The aim is to identify the pressure for which AlAgS2 (I-42d) exhibits a lattice parameter c of 10.4318 Å within 0.0100 Å. The calculations employ PBEsol as implemented in GPAW. The available runs are restricted to settings of 0, 1, 2 and 3 GPa.

A first calculation is made at 0 GPa, giving 10.4610 Å.

The current value is too high. As pressure usually shortens the lattice parameters, the appropriate next setting is 1 GPa, for which the calculation returned 10.4053 Å. The search concludes without a suitable setting. Between the neighbouring settings 0 GPa and 1 GPa the result passes through the target of 10.4318 Å, yet neither value is within the tolerance. Of the two, 1 GPa comes closest, with 10.4053 Å, and a linear estimate places the target at roughly 0.5 GPa.